Question: at which biaxial strain in the (0001) plane does the volume per atom of Al2Ga3InAs6 (P31m) reach 22.96 Å³, within 0.04 Å³? Calculations with GFN1-xTB in tblite answer it. Runs can be made only at -0.8, 0, +0.8 and +1.6 %. Settings in between cannot be run.

The first run is at 0 %. It gives 23.25 Å³. Because stretching a crystal usually gives it more volume and the current value is too high, the next setting to try is -0.8 %. This yields 22.98 Å³. This lies within the tolerance. The search ends.